We want to find the biaxial strain in the (0001) plane that brings the density of PtTe (R-3m) to 11.996 g/cm³, within 0.010 g/cm³. The density is calculated with PBE+D3(BJ), using GPAW 26.7.0. Only the settings -1, 0, +1 and +2 % can be used for the calculations.

We start at 0 %, which gives 12.081 g/cm³. So far the result is too high. It is known that stretching a crystal usually lowers its density, and this points to +2 % as the next setting. That run gives 11.893 g/cm³. The straight line through the last two points crosses the target at about +0.9 %. Running at +1 %, the closest available setting, gives 11.990 g/cm³. That result is close enough to 11.996 g/cm³, and the search stops.